This search looks for the strain along [001] under uniaxial stress that gives SrTiO3 (Amm2) a uniaxial stress of 3.1 GPa, within 0.7 GPa. Each run is a calculation with PET-MAD-S 1.6 in UPET. The calculations could be run only at -3, -1.5, +1.5 and +3 %.

A first run at +3 % returns 5.4 GPa.

The value stands too high at this point. Because more stretching needs more tensile stress, the right move is clear. The search goes to +1.5 %. There it finds 3.0 GPa.

This meets the target closely enough, and the search ends.